# Adjustment of the band gap of Sc3Al2InN6 (P4mm) by variation of the biaxial strain in the (001) plane

This page records a search for the biaxial strain in the (001) plane that gives Sc3Al2InN6 (P4mm) a band gap of 0.385 eV, within 0.002 eV. All runs were made with PBEsol in VASP. Prior to these calculations, the structures were relaxed with PBE. No settings other than -0.8, 0, +0.8 and +1.6 % are accessible for the runs.

The search is started at -0.8 %, where 0.288 eV results. Too low a value was returned by the first run, made at an extreme setting. This left settings on a single side, of which 0 % was taken next. It gave 0.349 eV. A straight line through the last two runs reaches the target at about +0.47 %. The nearest available setting, +0.8 %, gives 0.380 eV. The value moved toward the target without reaching it. Going further, to +1.6 %, gives 0.389 eV. Between the neighbouring settings +0.8 % and +1.6 % the target of 0.385 eV is crossed, yet neither result falls within the tolerance. The best result, 0.389 eV, was obtained at +1.6 %. If a straight line is drawn between the two results, 0.385 eV is reached at about +1.24 %.